## Setting the lattice parameter c of VP (NiAs type) by share of P replaced by As

For VP (NiAs type), the share of P replaced by As is varied until the lattice parameter c equals 6.2932 Å within 0.0060 Å. Each run is a PET-OMat-S calculation in UPET. Runs are available only at the following settings: 0, 33.3, 50, 83.3 and 100 %.

The search starts at 100 %, which gives 6.5029 Å. The extreme setting used first gave a value above the target, so the search continues on one side only, with 50 %. The result is 6.3344 Å. The last two runs, joined by a straight line, give an estimate of about 38 %. The next run is at 33.3 %, the nearest setting available, and gives 6.2916 Å. The result meets the target of 6.2932 Å within tolerance. The search ends after three runs.